Finding the pressure that gives TaVMoO8 (Cm) the wanted lattice parameter a

So here's the problem: for TaVMoO8 (Cm), what pressure gives a lattice parameter a of 19.9019 Å, to within 0.0100 Å? We'll work it out with MACE-MPA-0 calculations in MACE 0.3.16. Runs exist for 0, 2.5, 5, 7.5 and 10 GPa. Those are the only settings we can pick from.

Our first setting is 0 GPa, and it gives 20.1671 Å. The value so far is too high. We know that pressure usually shortens the lattice parameters, so the next setting should lie on the side that corrects this. That points to 5 GPa, which gives 20.0467 Å. A straight line through the last two results hits the target at roughly 11.0 GPa. The nearest setting to that is 10 GPa, which gives 19.8968 Å. So the result falls within the tolerance, and the search is finished after three runs.